**Finding the biaxial strain in the (001) plane at which Na2Se (antifluorite) reaches a target band gap**

For Na2Se (antifluorite), the biaxial strain in the (001) plane is sought at which the band gap equals 3.51 eV to within 0.01 eV. The runs use G0W0@PBE in VASP. All structures used here had first been relaxed with PBEsol. Calculations can be done at 0, +1, +2 and +3 % and at no other setting.

At +1 %, the first run gives 3.62 eV.
The result exceeds the target, and a single run gives no direction. A second run at 0 % yields 3.69 eV.
A straight line through the two latest results crosses the target near +2.6 %. The closest available setting is +3 %, and it yields 3.48 eV.
With the target between the values at +1 % and +3 %, the setting +2 % is chosen next. It gives 3.55 eV.
No available setting meets the target. The target of 3.51 eV falls between the results of the neighbours +2 % and +3 %, neither of which is close enough, and the nearer one is +3 % at 3.48 eV. Linear interpolation places the target at about +2.6 %.

For reference, the runs are listed below in the sequence in which they were performed.

```json
[
  {"strain (%)": 1, "band gap (eV)": 3.62},
  {"strain (%)": 0, "band gap (eV)": 3.69},
  {"strain (%)": 3, "band gap (eV)": 3.48},
  {"strain (%)": 2, "band gap (eV)": 3.55}
]
```